Searching among crystals that contain cobalt for a chosen density of states near the Fermi level

This section asks which of 11 crystals that contain cobalt reaches a density of states near the Fermi level of 1.41 states/eV per atom, to within 0.03 states/eV per atom. Candidates are calculated one by one with vdW-DF-cx in SIESTA. Each crystal structure had first been relaxed using PBEsol.

The table below gives the known mean atomic mass for every candidate.

```
candidate	mean atomic mass (u)
MnCoIr (Imma)	102.03
CoIrMo (Imma)	115.70
FeCoNiPd (Pmm2)	69.97
Co3Pd (P4/mmm)	70.80
Co2CuAg (Cm)	72.32
TiAlCoCu (P4mm)	49.33
Co2NiCu (Imm2)	60.03
ZrCo2Si2 (I4/mmm)	53.05
ZnCo2Ge (Heusler)	63.97
CoPt (CsCl type)	127.01
Co3Rh (R-3m)	69.93
```

Among crystals that contain cobalt, a higher mean atomic mass mostly goes with a higher density of states near the Fermi level, as earlier results show. The search uses this to choose the next candidate.

The first candidate is FeCoNiPd. Its density of states near the Fermi level comes out as 1.04 states/eV per atom. Being below the target, this calls for a candidate with a higher mean atomic mass. CoIrMo, at 115.70 u, gives 1.41 states/eV per atom. With this result, the target of 1.41 states/eV per atom is met within the tolerance. The crystal sought has thus been found.